## Screening crystals that contain tin for a target band gap

To find a crystal among 8 crystals that contain tin whose band gap equals 0.65 eV within 0.06 eV, we calculated the band gap candidate by candidate using PBE+D3(BJ) in CP2K. The geometries underlying these results were relaxed with PBEsol in a preceding step. The table below gives the known mean atomic mass for every candidate.

\begin{tabular}{lrr}
\hline
candidate & structure & mean atomic mass (u) \\
\hline
SnO2 & P6\_3/mmc & 50.2 \\
Si2Ge4Sn3C & Imm2 & 71.5 \\
Cu4SiSnO8 & I-4 & 37.8 \\
Ge3Sn & P-3m1 & 84.1 \\
GeSn3O8 & Pmmm & 46.4 \\
CaLiSnHO4 & P2\_1 & 28.8 \\
SiGeSn2O8 & P2/m & 38.8 \\
Cu2AgAuSn2 & I4mm & 111.6 \\
\hline
\end{tabular}

The choice of candidates was guided by earlier results for crystals that contain tin, in which a higher mean atomic mass mostly goes together with a smaller band gap.

The first candidate, Ge3Sn, gives a band gap of 0.00 eV. This is below the target, so we turned to a crystal with a lower mean atomic mass, namely Si2Ge4Sn3C (71.5 u), which gives 0.00 eV. As the value lies below the target, the search continued with GeSn3O8, which has a lower mean atomic mass of 46.4 u and gives 0.62 eV. This crystal is therefore the one sought, and the search ended after three runs.